The question addressed here is which of 11 crystals of space group Pm has a minimum direct gap of 4.26 eV, within 0.10 eV. The minimum direct gap is calculated with LDA in SIESTA for one candidate at a time. The crystal structures used in these calculations had previously been relaxed with PBE. Each candidate's mean atomic mass is available beforehand and is given in the following table.

| candidate | mean atomic mass (u) |
|---|---|
| Al2GaInN4 | 36.8 |
| Al2GaInP4 | 45.3 |
| HfWO5 | 63.2 |
| AlIn2BN4 | 40.4 |
| MgZn7O8 | 38.1 |
| Si3Ge3N8 | 29.6 |
| AlGa5As3P3 | 57.8 |
| WSnO5 | 54.6 |
| AlGaB2N4 | 21.8 |
| Si5GeN8 | 23.2 |
| AlGa5P6 | 46.8 |

For crystals of space group Pm, earlier results indicate that a higher mean atomic mass mostly comes with a smaller minimum direct gap. This relation is used to direct the search. The search begins with Al2GaInN4, whose minimum direct gap comes out as 1.55 eV. Because the value is below the target, AlGaB2N4 is tried next, since its mean atomic mass of 21.8 u is lower. It returns 4.19 eV. This crystal thus meets the target of 4.26 eV, which concludes the search.